Searching among films with (111) faces for a given surface energy

There are 10 films with (111) faces to choose from. We want one whose surface energy is 1.37 J/m², within 0.07 J/m², and we calculate one candidate at a time with r2SCAN in VASP 6.6.1. We start from values found in earlier calculations. The following table gives the mean nearest-neighbour distance for each candidate.

```
candidate     crystal structure    film  mean nearest-neighbour distance (Å)
Cs2SnI6(111)              Fm-3m  20.0 Å                                 3.16
YGa3(111)            Cu3Au type  12.2 Å                                 2.89
AgAu3(111)           Cu3Au type   4.7 Å                                 2.91
CdPt3(111)           Cu3Au type   9.2 Å                                 2.78
LuGa3(111)           Cu3Au type   7.2 Å                                 2.85
Cu3Pt(111)           Cu3Au type   6.4 Å                                 2.57
Cs2PtI6(111)              Fm-3m  13.0 Å                                 2.99
SrF2(111)              fluorite  16.6 Å                                 2.50
CoSi2(111)             fluorite  18.4 Å                                 2.29
FeCo3(111)           Cu3Au type   6.0 Å                                 2.46
```

Among films with (111) faces, a larger mean nearest-neighbour distance has mostly gone with a lower surface energy in earlier results. This helps us decide which candidate to try.

We begin with Cs2SnI6(111). Its surface energy comes out as 0.07 J/m². We are below the target, so the next crystal should have a smaller mean nearest-neighbour distance. CdPt3(111) fits, with 2.78 Å, and gives 1.35 J/m². That value is near enough to the target, and we stop here with this crystal.